# Finding the biaxial strain in the (0001) plane at which LiI (wurtzite) reaches a target mean nearest-neighbour distance

For LiI (wurtzite), the biaxial strain in the (0001) plane giving a mean nearest-neighbour distance of 2.7390 Å within 0.0020 Å is located with PBEsol calculations in VASP 6.6.1. Runs exist for -2.25, -1.5, -0.75 and 0 % and for no other setting.

The first run, at −1.5 %, gives 2.7265 Å. Because stretching a crystal usually moves its atoms apart, a value that is too low calls for −0.75 %. This gives 2.7344 Å. A linear estimate from the last two runs puts the target at about −0.31 %. The nearest setting available is 0 %, which gives 2.7426 Å. The search ends without a match: −0.75 % and 0 % are adjacent settings whose results bracket 2.7390 Å, but both lie outside the tolerance. 0 % comes closest, at 2.7426 Å, and a straight line between the two results meets the target near −0.33 %.